The question addressed here is at which biaxial strain in the (0001) plane the mean nearest-neighbour distance of TiSe2 (CdI2 type) comes to 2.5358 Å, allowing a deviation of 0.0010 Å. Calculations with LDA, run in SIESTA, are used to answer it. The settings available for runs are -1.6, -0.8, 0, +0.8 and +1.6 %, and each run uses exactly one of them.

The initial run is made at 0 % and gives 2.5331 Å.

The result up to here was too low. Given that stretching a crystal usually moves its atoms apart, the appropriate next setting was +0.8 %, and it gave 2.5386 Å. Between the neighbouring settings 0 % and +0.8 % the result passes the target of 2.5358 Å, but neither of them lands within the tolerance, and no setting satisfies the search. The nearest result belongs to 0 %, with 2.5331 Å. Interpolating linearly between the two gives an estimate of about +0.39 %.